Using PET-OMat-S in UPET 0.3.1, we will calculate the maximum zone-centre phonon frequency without LO shift of 16 crystals of space group P-3m1 one by one until we find one at 330.76 cm⁻¹, allowing a deviation of 10.00 cm⁻¹. From earlier calculations we already know the bulk modulus of each candidate. The table lists them.

```
candidate,bulk modulus (GPa)
Cr5NiTe6,49.3
Pd3Ir,194.9
HfTa2N3,287.5
In4Au3Sn2,44.0
CrGeTe2,52.7
HfWN2,309.4
Cu5AuSn6,72.3
Zr8Al4CN3,124.9
Co6Ir,182.2
Al5CoAg2,90.5
Ta2NbCo9,217.2
SrCa2As2,36.1
Al2PdSi2,88.5
ZrMoN2,258.9
CoRu4,265.8
Cd2SnS3,62.7
```

Earlier results for crystals of space group P-3m1 show that those with a higher bulk modulus mostly have a higher maximum zone-centre phonon frequency without LO shift. We can use this to guide the choice. To start, we calculate SrCa2As2 and obtain 207.18 cm⁻¹. This is too low, so a crystal with a higher bulk modulus is taken next: Zr8Al4CN3, with 124.9 GPa. It gives 580.04 cm⁻¹. Using a straight line through the two latest results, the estimate is a bulk modulus of about 65.5 GPa. Of the candidates left, Cd2SnS3 (62.7 GPa) is closest, and its result is 236.37 cm⁻¹. Next, we draw a straight line through the last two results. It meets the target near a bulk modulus of 79.8 GPa, so we take Cu5AuSn6, the closest remaining candidate at 72.3 GPa, and get 218.26 cm⁻¹. The result for Cu5AuSn6 moved away from the target, against the rule of thumb. So bulk modulus is not all that counts, and the search continues. Because the result is too low, we choose Al5CoAg2, whose bulk modulus of 90.5 GPa is higher. Its result is 333.41 cm⁻¹. This is the crystal we were looking for, so the search is finished.